The aim is to identify, from 11 crystals that contain selenium, a crystal whose minimum direct gap equals 2.747 eV with a tolerance of 0.060 eV. Candidates are calculated one after another with PBEsol in SIESTA. For each candidate, the mean atomic mass is available in advance and is shown below.

\begin{tabular}{lrr}
\hline
candidate & structure & mean atomic mass (u) \\
\hline
Cu2Se & Pn-3m & 69 \\
Mg4Se3S & P-43m & 46 \\
Ge5Te4Se & R3m & 95 \\
Cd4Se3S & P3m1 & 90 \\
Zn7Se2S5 & I-4m2 & 55 \\
Mn2CuSbSe4 & Cm & 76 \\
MgSnSeS & R3m & 64 \\
Ga2CdSe4 & I-4 & 81 \\
MgSnPbSe3 & P3m1 & 98 \\
ZnCd2Te2Se & P3m1 & 104 \\
NaNbSe3 & R3c & 71 \\
\hline
\end{tabular}

The choice of candidates is guided by the observation, from earlier results for crystals that contain selenium, that a higher mean atomic mass tends to coincide with a smaller minimum direct gap. The first candidate, Cd4Se3S, gives a minimum direct gap of 0.722 eV. With the value too low, a lower mean atomic mass is sought, and Mg4Se3S (46 u) is selected. It returns 2.748 eV. This crystal thus satisfies the target, and the search ends after two runs in total.